Here the search runs over crystals, not settings: 12 crystals of space group Cm that contain germanium, each calculated in turn with MACE-MPA-0 in MACE 0.3.16, until one has a maximum zone-centre phonon frequency without LO shift of 329 cm⁻¹ within 20 cm⁻¹.

The mean atomic mass of every candidate is already known:

\begin{tabular}{lr}
\hline
candidate & mean atomic mass (u) \\
\hline
W2Si3Ge & 87.4 \\
HfFe5Ge2Sn2 & 84.0 \\
WSiGe & 94.9 \\
Ru8Si7Ge & 67.4 \\
W2MoSi4Ge2 & 80.1 \\
Si4GeSn & 50.6 \\
ZrHfSiGeO8 & 41.5 \\
Co7PtSiGe7 & 71.5 \\
HfSi3Ge2C2 & 54.0 \\
NbWSi3Ge & 72.3 \\
Si13Ge & 31.3 \\
Al2SiGeO7 & 24.2 \\
\hline
\end{tabular}

Among crystals of space group Cm that contain germanium, a higher mean atomic mass mostly goes with a lower maximum zone-centre phonon frequency without LO shift, according to earlier results. This helps us choose.

Candidate one is Si13Ge, and its maximum zone-centre phonon frequency without LO shift is 418 cm⁻¹. Since the value is too high, the next candidate has a higher mean atomic mass: Si4GeSn with 50.6 u, giving 415 cm⁻¹. That is too high, so the next crystal should have a higher mean atomic mass: HfSi3Ge2C2, with 54.0 u. It gives 697 cm⁻¹. Against the rule of thumb, HfSi3Ge2C2 took us away from the target. The mean atomic mass alone does not decide the result, so the search goes on. To come down, we choose W2Si3Ge, whose mean atomic mass is higher, at 87.4 u. Its result is 381 cm⁻¹. The last two results give a linear estimate of about 92.9 u for the mean atomic mass. Of the remaining crystals, WSiGe, at 94.9 u, is nearest, and it gives 340 cm⁻¹. That matches 329 cm⁻¹ closely enough, and we have found our crystal.